In this protocol the biaxial strain in the (10-10) plane is varied until the density of TaNbCN (R3m), calculated with PBEsol in VASP 6.6.1, matches 11.64 g/cm³ within 0.03 g/cm³. Only the settings -2, -1, 0, +1 and +2 % are admissible in the runs, which means that the search proceeds over these values alone.

A first calculation at 0 % gives a value of 11.49 g/cm³. As the current result is too low and stretching a crystal usually lowers its density, the search continues on the side this indicates, with -2 %. That run gives 11.79 g/cm³. From a straight line through the last two points, the target should lie at about -1.0 %. The closest setting that can be used is -1 %, which yields 11.64 g/cm³. That is close enough to the target, so the search stops at this point, having taken three runs.